At what strain along [001] under uniaxial stress does the mean nearest-neighbour distance of BaSrTi2O6 (P4/mmm) come to 2.1505 Å, within 0.0007 Å? To answer this, we carried out PBE calculations with VASP. Runs could be performed only at -0.8, 0, +0.8 and +1.6 %.

We started at +1.6 %, which gives 2.1546 Å. At this point the value is too high. It is known that stretching a crystal usually moves its atoms apart. Following this, we chose +0.8 %, which gives 2.1501 Å.

This value is close enough to the target of 2.1505 Å, and no further runs are needed. Between the runs, an interpolated estimate for exactly 2.1505 Å is about +0.871 %.